We ask what biaxial strain in the (001) plane brings the volume per atom of Ti3NiSi4 (Pm) to 13.816 Å³, allowing a deviation of 0.004 Å³. The answer is sought through calculations with PBEsol in VASP. The search is confined to the settings -1, 0, +1 and +2 %, since these are the only ones at which a run can be made.

The first run, at 0 %, gives 13.745 Å³.
It is known that stretching a crystal usually gives it more volume. With the current value too low, this fixes the side on which the search must continue, and the run with +2 % returned 13.815 Å³.
This lies within the tolerance, and the search ends here.